Searching among crystals that contain yttrium for a given elastic constant C13

The goal is an elastic constant C13 of 46.20 GPa, to within 3.00 GPa, among 11 crystals that contain yttrium. Candidates are calculated one after another with LDA in GPAW.

Previous calculations provide the volume per atom for each candidate, shown in the table.

| candidate | structure | volume per atom (Å³) |
|---|---|---|
| La2YAlO6 | R-3 | 12.53 |
| YB2 | P6/mmm | 11.52 |
| NaYS2 | R-3m | 21.21 |
| Y4AsPS3 | P-6m2 | 23.38 |
| KYO2 | R-3m | 15.06 |
| Y2Ni2SiTe | R3m | 18.68 |
| NaYF4 | R-3m | 12.81 |
| Y3C2Br | P-3m1 | 18.34 |
| KYS2 | R-3m | 24.02 |
| YScN2 | P4/mmm | 12.46 |
| Y4As2S3 | P-6m2 | 23.86 |

In earlier results for crystals that contain yttrium, volumes per atom and elastic constants C13 mostly move in opposite directions: a larger volume per atom, a lower elastic constant C13. The selection follows this trend.

The first candidate is NaYS2, with an elastic constant C13 of 29.48 GPa. Since that is too low, Y3C2Br, with a smaller volume per atom of 18.34 Å³, is next. Result: 47.12 GPa. This crystal matches the target value 46.20 GPa, so the search stops after two runs.